The density of crystals of space group C2/m and a search for a target value

Our candidates are 12 crystals of space group C2/m. The goal is a density of 9.22 g/cm³, within 0.20 g/cm³. Each calculation uses PET-MAD-S 1.6 in UPET and covers one crystal.

We do not need to calculate the mean atomic mass. It is known for all candidates:

```
candidate     mean atomic mass (u)
Nb3Mo4                        94.6
Na3Li3Br2Cl4                  32.6
Sc3AlIn2N6                    39.6
Y2Si2O7                       31.5
Hf3N4                         84.5
Ge3Sn2Te5                    109.3
HfTi2CN2                      52.4
LiAg3Br4                      81.3
Hf3P4                         94.2
Sr2ZrCN4                      41.8
Hf3As4                       119.3
AlWO4                         45.8
```

Earlier results give us a rule of thumb for crystals of space group C2/m. When the mean atomic mass is higher, the density is mostly higher too. This guides which candidate we try. We start with Sr2ZrCN4. The result is 5.04 g/cm³. That is too low. So next we pick a crystal with a higher mean atomic mass: Nb3Mo4, at 94.6 u. It gives 9.42 g/cm³. The search is over after two runs: this crystal is the one we were looking for.